It is to be found which of 12 crystals that contain tin reaches a maximum zone-centre phonon frequency without LO shift of 197.6 cm⁻¹ to within 30.0 cm⁻¹. For this, PBE calculations in the unnamed code are run on one candidate at a time.

The volume per atom of each candidate, as known from earlier calculations, is listed in the following table.

| candidate | structure | volume per atom (Å³) |
|---|---|---|
| Si4Ge4SnC | Imm2 | 20.64 |
| GeSn2C | P-4m2 | 22.59 |
| Rb2SnO2 | P2_12_12_1 | 25.88 |
| ZrSnPb2O6 | Fm-3m | 14.32 |
| Ti5SnN6 | C2/m | 10.23 |
| GeSn | Fmmm | 24.13 |
| CuAuSnBi | P3m1 | 22.99 |
| BaSnSeO2 | P4/mmm | 20.00 |
| HgSn2Te2Se | P3m1 | 29.84 |
| SnCO4 | P2_1 | 11.94 |
| Ba4TlCdSn2 | R-3m | 38.65 |
| ZrSnPb2O6 | I4mm | 14.55 |

In choosing candidates, use is made of earlier results for crystals that contain tin, in which a lower maximum zone-centre phonon frequency without LO shift was mostly found where the volume per atom was larger.

A first calculation was made for BaSnSeO2, giving 359.1 cm⁻¹. That is too high, so the next candidate should have a larger volume per atom: GeSn, with a volume per atom of 24.13 Å³. It gives 192.4 cm⁻¹. This is the crystal that was looked for, and no further candidates are examined. In total, two runs were required.